### Finding the strain along a shortest lattice vector under uniaxial stress that gives BiIO (single layer) its wanted band gap

The aim is to find the strain along a shortest lattice vector under uniaxial stress at which BiIO (single layer) attains a band gap of 1.69 eV, to within 0.02 eV. Calculations with RPBE in GPAW provide the answer. A prior relaxation with LDA supplies the crystal structures for these calculations. Runs are available at 0, +1, +2 and +3 % and at no other settings.

At 0 %, the first calculation yields 1.79 eV.

With the first run at the edge of the range and its value too high, every remaining candidate lies on one side. The search turns to +1 % and obtains 1.72 eV.

We continue in the same direction to +2 %, since the last step did not go far enough. It gives 1.64 eV.

No available setting meets the target. The target of 1.69 eV lies between the results for +1 % and +2 %, which are neighbours, and +1 % comes closest with 1.72 eV. Linear interpolation between them places the target near +1.4 %.